We searched for the biaxial strain in the (11-20) plane at which NaRhO2 (R-3m) had a band gap of 1.60 eV, allowing a deviation of 0.01 eV. All runs used r2SCAN in VASP 6.6.1. We did not relax the structures in this step. They had already been relaxed with PBEsol. We restricted ourselves to 0, +1, +2 and +3 %, because no calculations could be carried out at any other setting.

As a starting point we chose 0 %. The result was 1.67 eV. We had started at one end of the range, and the result there was already too high. Because no setting lay further out on that side, the search could only continue in the other direction. The next run used +2 % and returned 1.52 eV. A straight line through the last two runs reached the target at about +0.9 %. The nearest setting available was +1 %, which gave 1.60 eV. Since this was close enough to the target of 1.60 eV, no further runs were needed.